Crystals that contain zinc screened for a given minimum direct gap

Calculations with HSE06@PBE in GPAW 26.7.0 were run one candidate at a time to find which of 13 crystals that contain zinc had a minimum direct gap of 1.94 eV, within 0.10 eV. All structures used here had first been relaxed with PBE.

The following table lists the mean atomic mass, already known for each candidate.

```
candidate          mean atomic mass (u)
ZnPbTe2 (P3m1)                    131.9
ZnS (P6_422)                       48.7
ZnSiP2 (I-42d)                     38.9
Mg3ZnO4 (Cmmm)                     25.3
ZnPb2Se2S (Cm)                    111.6
Zn2Cd4Te3Se3 (Cm)                 100.0
Zn4SeS3 (Cm)                       54.6
Mg2ZnGeO4 (P4mm)                   31.3
ZnAlInO4 (Imma)                    38.7
CdZnS2 (I-42d)                     60.5
Ba2ZnHgO4 (P2)                     75.6
Zn2SnO3 (P6_3mc)                   49.6
CaZnF4 (P4/mmm)                    30.2
```

Earlier results for crystals that contain zinc showed that those with a higher mean atomic mass mostly had a smaller minimum direct gap, and this guided the choice of candidates.

1. CaZnF4 was taken first, and its minimum direct gap came out at 6.54 eV.
2. Since the value was too high, the next candidate had a higher mean atomic mass. This was ZnPbTe2, with a mean atomic mass of 131.9 u, and it gave 1.49 eV.
3. The last two results, joined by a straight line, suggested a mean atomic mass of about 122.8 u. The next run was therefore for ZnPb2Se2S, at 111.6 u, and gave 2.08 eV.

The search ended without a match. From the results so far and the rule that guided the search, the wanted crystal was expected to have a mean atomic mass between 111.6 u and 131.9 u, but none of the untried candidates fell in that range. The closest result was that of ZnPb2Se2S, at 2.08 eV.